Picking a crystal by its Debye temperature among crystals that contain gallium

Out of 14 crystals that contain gallium, we want the one with a Debye temperature of 291 K, give or take 10 K. Each candidate gets its own SevenNet-0 run in SevenNet.

Earlier calculations gave the mean nearest-neighbour distance for every candidate. The table lists them.

<table>
<tr><th>candidate</th><th>structure</th><th>mean nearest-neighbour distance (Å)</th></tr>
<tr><td>AlGa2As3</td><td>C222_1</td><td>2.481</td></tr>
<tr><td>GaIr</td><td>CsCl type</td><td>2.654</td></tr>
<tr><td>Sc2Al3GaIn2O12</td><td>R3</td><td>1.950</td></tr>
<tr><td>Cr3GaN</td><td>Pm-3m</td><td>2.072</td></tr>
<tr><td>GaBP2</td><td>P-4m2</td><td>2.100</td></tr>
<tr><td>LuGaAg2O4</td><td>C2/m</td><td>2.080</td></tr>
<tr><td>AlGaCu2O4</td><td>Imm2</td><td>1.897</td></tr>
<tr><td>AlGa2InSb4</td><td>R3m</td><td>2.716</td></tr>
<tr><td>CsGaCl3</td><td>cubic perovskite</td><td>2.826</td></tr>
<tr><td>ScGa2InO6</td><td>P3m1</td><td>2.037</td></tr>
<tr><td>Ti2GaCo3</td><td>P6_3/mmc</td><td>2.475</td></tr>
<tr><td>GaInO3</td><td>R3c</td><td>1.992</td></tr>
<tr><td>GaIn3As4</td><td>P-43m</td><td>2.582</td></tr>
<tr><td>Al2Ga2SbP3</td><td>Pm</td><td>2.403</td></tr>
</table>

In crystals that contain gallium, earlier results link the two the other way round. A larger mean nearest-neighbour distance mostly means a lower Debye temperature. We let that steer the choice.

For Al2Ga2SbP3, the Debye temperature is 330 K. That's our starting point.

Too high. So next we want a larger mean nearest-neighbour distance. That's Ti2GaCo3, at 2.475 Å. It gives 342 K.

With Ti2GaCo3 we drifted away from the target. So there's more to it than the mean nearest-neighbour distance. Let's continue. Since the result is above the target, a crystal with a larger mean nearest-neighbour distance is chosen next. This is GaIn3As4, whose mean nearest-neighbour distance is 2.582 Å, and its result is 214 K.

Put a straight line through the last two results. It puts the target at a mean nearest-neighbour distance of about 2.518 Å. Of those left, AlGa2As3 comes closest, at 2.481 Å. It gives 290 K.

Target met. AlGa2As3 gives 290 K, after four runs in total.